Target Fermi velocity for ZrNbCN (R3m): search over biaxial strain in the (0001) plane

For ZrNbCN (R3m), the biaxial strain in the (0001) plane is varied until the Fermi velocity comes to 6.670 ×10⁵ m/s within 0.010 ×10⁵ m/s. Runs use VASP with MS2. Geometries were relaxed with PBEsol in a preceding step. The available settings are -1, 0, +1 and +2 %. Runs at other settings are not possible.

The first run, at 0 %, gives 6.877 ×10⁵ m/s. The value is too high. With only one run the direction is unknown, so the next run probes +2 % and gives 6.674 ×10⁵ m/s. That is close enough to 6.670 ×10⁵ m/s, and no further runs are made.